The search covers 8 films that contain bismuth, looking for one with an ionisation energy of 5.13 eV, within 0.06 eV. Each candidate is calculated separately with PBEsol in VASP.

The following table lists the band gap of the candidates, known from earlier calculations.

| candidate | crystal structure | film | band gap (eV) |
|---|---|---|---|
| Bi2SO2(101) | I4/mmm | 10.9 Å | 1.6 |
| SrBiSbO6(11-20) | P312 | 10.9 Å | 1.1 |
| SrHfBiSb(11-20) | R3m | 4.3 Å | 0.7 |
| KBiS2(11-20) | R-3m | 8.2 Å | 2.0 |
| Bi2O3(010) | P2_1/c | 8.1 Å | 2.4 |
| BaAgBi(11-20) | P6_3/mmc | 9.8 Å | 0.3 |
| Bi2Sb2Te5S(010) | Cm | 4.3 Å | 1.2 |
| Li3Bi(0001) | P6_3/mmc | 8.5 Å | 0.9 |

Among films that contain bismuth, a larger band gap has mostly gone with a higher ionisation energy in earlier results, and the search uses this to pick candidates. For Bi2SO2(101), the first candidate, the result is 4.78 eV. Since the result is too low, the search turns to KBiS2(11-20), whose band gap is larger at 2.0 eV. Its result is 4.46 eV. With KBiS2(11-20), the result drifts away from the target instead of toward it, so factors besides band gap play a part. The search moves on. Since the result is too low, the search turns to Bi2O3(010), whose band gap is larger at 2.4 eV. Its result is 5.10 eV. This crystal meets the target, and the search stops here.